### Identifying a crystal with a specified mean nearest-neighbour distance among crystals that contain oxygen

Which of 9 crystals that contain oxygen has a mean nearest-neighbour distance of 2.26 Å, within 0.02 Å? Candidates are calculated one at a time with SevenNet-0 in SevenNet. The following table gives the known mean atomic mass of every candidate.

| candidate | structure | mean atomic mass (u) |
|---|---|---|
| HfRuPb2O6 | P4/mmm | 79.0 |
| ZnSiO3 | C2/m | 28.3 |
| AlInCdO4 | Imma | 45.5 |
| TaAsO5 | P4/nmm | 48.0 |
| LaTiO3 | P3m1 | 47.0 |
| Lu2YAlO6 | R-3 | 56.2 |
| LaNbO4 | I4_1/a | 49.3 |
| Ba4Sn3PbO12 | Im-3m | 65.2 |
| Sr2CuSbO6 | Fm-3m | 45.7 |

Earlier results for crystals that contain oxygen show that those with a higher mean atomic mass mostly have a larger mean nearest-neighbour distance. This was used to guide the choice. The first candidate is LaNbO4, with a mean nearest-neighbour distance of 2.00 Å. The value is under the target. Next is Ba4Sn3PbO12, whose mean atomic mass is higher, at 65.2 u. The result is 2.27 Å. The search ends here, as this crystal fits the target. In total, two runs were made.